The problem is to find the thickness of a film with (110) faces at which the minimum direct gap of ZnSe (zinc blende) reaches 2.432 eV, within 0.010 eV. Calculations with r2SCAN in GPAW 26.7.0 are used to answer it. Runs may be carried out at 6, 8, 10 and 11.9 Å, and at no other settings.

Starting at 11.9 Å, we obtain 2.252 eV. The first run was placed at one end of the range of settings, and its result came out too low. Only settings on one side are left to try, so the search moves to 10 Å, which gives 2.322 eV. Since the last step moved toward the target without reaching it, we continue to 6 Å, where the result is 2.456 eV. Between 6 Å and 10 Å the target must be crossed. Accordingly we calculate at 8 Å and find 2.430 eV. The result therefore meets the target within the tolerance. In total, four runs were needed.